This search covers 16 crystals of three elements. It seeks a mean nearest-neighbour distance of 2.210 Å (tolerance 0.050 Å) and calculates it with PET-OMat-S in UPET for one candidate at a time. The candidates and their known mean atomic masses:

\begin{tabular}{lr}
\hline
candidate & mean atomic mass (u) \\
\hline
ZnIn2S4 (I-42m) & 60.47 \\
NbPt2Mo5 (P-4m2) & 120.35 \\
GeSn2Te3 (P-3m1) & 115.47 \\
FeAuP (P-62m) & 94.60 \\
B5As3N2 (Imm2) & 30.68 \\
Al8Pt5Ru3 (Pm-3m) & 93.40 \\
PbSnS2 (Pmmm) & 97.51 \\
ZnBeS2 (P-4m2) & 34.63 \\
Ta4GeC3 (P-43m) & 104.06 \\
SrTi2Si2 (P-3m1) & 47.90 \\
Ni2Pt3Ir5 (Cm) & 166.37 \\
CdHg4S5 (Imm2) & 107.51 \\
VPbO4 (I4\_1/amd) & 53.69 \\
NiSbS (P2\_13) & 70.84 \\
Cd4CuAg7 (P-3m1) & 105.69 \\
Be3CdO4 (I-42m) & 25.43 \\
\hline
\end{tabular}

Among crystals of three elements, a higher mean atomic mass has mostly gone with a larger mean nearest-neighbour distance in earlier results, and the choice follows this.

FeAuP is run first and yields 2.365 Å.

Above the target. A lower mean atomic mass is tried with Al8Pt5Ru3 (93.40 u), which gives 2.628 Å.

Al8Pt5Ru3 goes the wrong way despite its mean atomic mass. Other factors count too, and the search continues. We are above the target, so the next crystal should have a lower mean atomic mass. SrTi2Si2 fits, with 47.90 u, and gives 2.714 Å.

Against the rule of thumb, SrTi2Si2 moved the result away from the target, so mean atomic mass alone does not decide. The search continues. Since the value is too high, the next candidate should have a lower mean atomic mass. We chose Be3CdO4, with 25.43 u, and found 1.754 Å.

A linear estimate gives a mean atomic mass of about 36.10 u. The closest remaining candidate is ZnBeS2, at 34.63 u, with 2.194 Å.

With this result the search is complete: this crystal meets 2.210 Å.